Calculations with optB88-vdW+U in VASP 6.6.1 search 12 crystals that contain zinc for a band gap of 3.4 eV, within 0.2 eV, one candidate at a time. Before these calculations, the crystal structures had been relaxed with PBEsol.

The table below lists the mean atomic mass of each candidate, which is already known.

```
candidate	structure	mean atomic mass (u)
MgZnSi2O6	R3	24.2
CaZnO2	Pmmn	34.4
ZnHgSeS	R3m	94.3
Ca2Zn2S3O	Pmm2	40.4
Zn3Hg3SeS5	P3m1	86.4
MgZnGe2O6	R3	33.1
MgZnSn2O6	R3	42.3
ZnCd5O6	P31m	60.3
CaZnSO	Pmm2	38.4
MgHf2ZnO6	R3	54.3
CaZnS2	Pmmn	42.4
Ca2Zn2SO3	Pmm2	36.4
```

The search draws on a trend among crystals that contain zinc: in earlier results, those with a higher mean atomic mass mostly show a smaller band gap.

The first candidate is CaZnO2, and its band gap is 3.1 eV. Too low, so we pick a crystal with a lower mean atomic mass. The choice is MgZnGe2O6, at 33.1 u, which gives 3.3 eV. This crystal is the one the search looks for, so the search ends.